This study searches for the shear strain between [110] and [001] that brings the mean nearest-neighbour distance of CsH (CsCl type) to 3.3191 Å, to within 0.0020 Å, using MACE-MPA-0 calculations in MACE. Only the settings 0, +0.75, +1.5 and +2.25 % were available for the runs.

The search begins at +1.5 %, with a result of 3.3079 Å. The first value lies below the target, but with only one point the direction is unclear. A second run at +0.75 % gives 3.3197 Å. The value is close enough to the target, and the search ends after two runs. If one interpolates between the runs, 3.3191 Å is obtained exactly at approximately +0.788 %.